**Locating a desired value of minimum direct gap among crystals that contain silicon**

Among 12 crystals that contain silicon, a crystal with a minimum direct gap of 4.84 eV, within 0.10 eV, was sought by calculating the minimum direct gap of one candidate after another with PBE0 in the unnamed code. Before the calculations, the structures were relaxed with PBE.

Each candidate's mean atomic mass, which is known in advance, appears in the following table.

| candidate | structure | mean atomic mass (u) |
|---|---|---|
| ZnSiO3 | R-3 | 28.3 |
| SiC | P6_3mc | 20.0 |
| ZrSi2N4 | Pm | 29.1 |
| Mg2SiO4 | spinel | 20.1 |
| TiSiO4 | Cmmm | 23.3 |
| ZrSiO4 | Cmmm | 30.6 |
| Ce2SiSnO8 | I-4m2 | 46.3 |
| Si5GeN8 | Pm | 23.2 |
| WSi2 | P6_422 | 80.0 |
| Si3N4 | P31c | 20.0 |
| Sc2Si3N4O3 | P-42_1m | 23.2 |
| Zr2HfSiO8 | Cmmm | 43.1 |

Among crystals that contain silicon, a higher mean atomic mass has in earlier results mostly gone with a smaller minimum direct gap, which served as a guide in choosing the next candidate.

1. Starting with TiSiO4, the calculation gives a minimum direct gap of 3.41 eV.
2. Since the value falls short of the target, the next candidate is SiC, whose mean atomic mass is lower at 20.0 u. Its result is 4.88 eV.

Its result meets the target of 4.84 eV within the tolerance, which identifies it as the crystal sought.